A series of PBEsol calculations with VASP was used to identify the strain along [0001] under uniaxial stress at which the density of AlIn2N3 (P-3m1) comes to 7.47 g/cm³, within 0.01 g/cm³. Calculations are available only at the following settings: -2.4, -1.2, 0, +1.2 and +2.4 %.

We began at 0 %, which yields 7.42 g/cm³.

It is known that stretching a crystal usually lowers its density. As the value so far was too low, the search moved to −1.2 %, where the result was 7.47 g/cm³. With the target of 7.47 g/cm³ reproduced within the tolerance, the search is complete.